# Matching a required band gap across films with (001) faces

We sought to identify which of 12 films with (001) faces has a band gap of 2.1 eV, to within 0.1 eV, by calculating the band gap of one candidate at a time with r2SCAN in VASP.

Earlier calculations provide the mean nearest-neighbour distance of each candidate. These are collected in the following table.

| candidate | crystal structure | film | mean nearest-neighbour distance (Å) |
|---|---|---|---|
| Cu2S(001) | P4_32_12 | 5.2 Å | 2.1742 |
| ZrC(001) | rock salt | 14.0 Å | 2.3086 |
| LiInSi2O6(001) | C2/c | 7.6 Å | 1.6853 |
| HfPdSi(001) | Pnma | 11.3 Å | 2.5581 |
| NbAlO4(001) | C2/m | 12.3 Å | 1.8586 |
| CoPtSi2(001) | P2_1 | 4.7 Å | 2.3262 |
| Pd(001) | Fd-3m | 6.6 Å | 2.6195 |
| YN(001) | rock salt | 17.2 Å | 2.3932 |
| MgTiO3(001) | C2/m | 12.7 Å | 1.9032 |
| KHgSe(001) | C2/m | 21.7 Å | 2.9421 |
| RuSe2(001) | Pa-3 | 12.0 Å | 2.4248 |
| TaNiB2(001) | Pnma | 8.1 Å | 1.9788 |

Earlier data for films with (001) faces suggest that the mean nearest-neighbour distance and the band gap vary in opposite directions: where the mean nearest-neighbour distance is larger, the band gap is mostly smaller. The choice of candidates followed this pattern. The first candidate, KHgSe(001), gave a band gap of 1.0 eV. Since the value was too low, Pd(001) was calculated next, its mean nearest-neighbour distance of 2.6195 Å being smaller. The result was 0.0 eV. Contrary to the rule of thumb, the value for Pd(001) lies further from the target, so the mean nearest-neighbour distance is not all that matters. The search was continued. To raise the value, a candidate with a smaller mean nearest-neighbour distance was selected. TaNiB2(001), with 1.9788 Å, gave 0.0 eV. The result lies below the target. The next candidate, LiInSi2O6(001), has a smaller mean nearest-neighbour distance (1.6853 Å) and gave 2.1 eV. This crystal thus satisfies the target of 2.1 eV and concludes the search.